Target mean nearest-neighbour distance of SiGe (Cm) by varying the shear strain between [010] and [001]

We searched for the shear strain between [010] and [001] that brings the mean nearest-neighbour distance of SiGe (Cm) to 2.4047 Å within 0.0004 Å, using PBE in GPAW. We can run at 0, +1.5, +3 and +4.5 % and at no other setting.

First result: 2.4072 Å, at 0 %. Since the first run was already at an end of the range and came out too high, all remaining settings lie on one side. +3 % is next and gives 2.4018 Å.

A linear estimate from the last two runs puts the target at about +1.4 %, so we run the closest setting, +1.5 %, and get 2.4047 Å. After three runs, +1.5 % gives 2.4047 Å, which meets the target.